Determination of the biaxial strain in the (0001) plane at which AlN (wurtzite) attains a specified c-axis lattice thermal conductivity at 300 K

The aim is to find the biaxial strain in the (0001) plane at which AlN (wurtzite) has a c-axis lattice thermal conductivity at 300 K of 305.8 W/(m K), to within 4.0 W/(m K). Calculations were performed with PBEsol using VASP. The search is restricted to the computed settings, namely -2, -1, 0, +1 and +2 %.

The run at 0 %, the first of the series, gives 286.4 W/(m K). The value is too low, and a single point does not indicate the direction of change. A second run at +2 % gives 244.3 W/(m K). From the last two points, a linear estimate puts the target at roughly -0.9 %. The nearest setting is -1 %, where the result is 307.9 W/(m K). This value lies within the tolerance of the target, and the search stops after three runs.